# Searching crystals of space group P4/mmm that contain nickel for a chosen density of states near the Fermi level

The question is which of 13 crystals of space group P4/mmm that contain nickel has a density of states near the Fermi level of 0.563 states/eV per atom, within 0.030 states/eV per atom. We calculate the density of states near the Fermi level one candidate at a time, with PBE in FLEUR. For the structures themselves we relied on a previous relaxation with LDA.

We already know the mean atomic mass of all candidates, as follows.

```
candidate   mean atomic mass (u)
Al4CoNi2Ag                    49
Fe2CoNi                       57
MnFeNi6                       58
Al4Ni2AgRu                    54
Al4Ni2AgIr                    66
Fe2Ni4SiGe                    56
Al4Ni2CuAg                    50
Al4Ni2AgRh                    55
Al2CoNi                       43
In2CoNi                       87
FeCo2Ni                       58
MnAl2Ni                       42
NiPt                         127
```

Among crystals of space group P4/mmm that contain nickel, a higher mean atomic mass has mostly gone with a higher density of states near the Fermi level in earlier results. We use this to decide which candidate to try.

The search begins with Al4Ni2AgIr, whose density of states near the Fermi level turns out to be 0.425 states/eV per atom. Since the value is too low, we pick a candidate with a higher mean atomic mass. That is In2CoNi, at 87 u, which yields 0.536 states/eV per atom. The search is complete after two runs, since this crystal meets the requirement.